# Matching a target band gap within crystals of three elements

Among 11 crystals of three elements, the aim is to find one whose band gap is 1.9 eV, within 0.2 eV. Each candidate is calculated in turn with HSE06@PBE using GPAW. Before these calculations, the structures were relaxed with a different method, PBE. The candidates and their known mean atomic mass are as follows:

| candidate | structure | mean atomic mass (u) |
|---|---|---|
| Zn3SeS2 | C222 | 56.54 |
| Zn3TeO2 | Cmc2_1 | 59.29 |
| Zr3HfO8 | Amm2 | 48.35 |
| AlGaS3 | C2/m | 38.58 |
| GaPO4 | C222_1 | 27.45 |
| CaCd2P2 | P-3m1 | 65.37 |
| MgSnP2 | I-42d | 51.24 |
| Li4HN | I4_1/a | 7.13 |
| Al4N3F3 | C2 | 20.69 |
| SiGeO4 | Fmmm | 27.45 |
| SnSiO4 | C222_1 | 35.13 |

Earlier results for crystals of three elements show that those with a higher mean atomic mass mostly have a smaller band gap. This guides the choice of the next candidate. First, Li4HN is calculated. Its band gap is 3.1 eV. Since the value is too high, the search turns to a higher mean atomic mass, choosing GaPO4 (27.45 u). It gives 6.3 eV. With GaPO4, the value moved the wrong way despite the rule of thumb, showing that the mean atomic mass alone does not decide the outcome. The search continues from here. To bring the value down, a crystal with a higher mean atomic mass is chosen: CaCd2P2, at 65.37 u. It gives 1.5 eV. Joining the last two results with a straight line points to a mean atomic mass of roughly 62.21 u. Of those left, Zn3TeO2, at 59.29 u, is nearest. It gives 1.2 eV. The result for Zn3TeO2 does not follow the rule of thumb and lies further from the target. Other factors besides the mean atomic mass play a part, and the search goes on. Since the value is too low, the search turns to a lower mean atomic mass, choosing MgSnP2 (51.24 u). It gives 1.9 eV. With this result the target is met, and the search among the crystals is complete.